Data for ZrHfO4 (Cmmm): minimum direct gap against strain along [100] under uniaxial stress

Calculations with WC in FLEUR MaX-R8.1 were used to determine the strain along [100] under uniaxial stress at which the minimum direct gap of ZrHfO4 (Cmmm) reaches 3.587 eV, within 0.008 eV. Relaxation of the crystal structures had been carried out with PBEsol in advance. No settings other than 0, +1, +2 and +3 % were considered in the calculations.

A first run is made at +3 %. It gives 3.476 eV. A value that was too low was obtained in the first run, which used one of the two extreme settings. The remaining candidates all lay on one side, and +1 % was taken next. The result was 3.584 eV. The target 3.587 eV is thereby reached within the tolerance, and no further runs were made.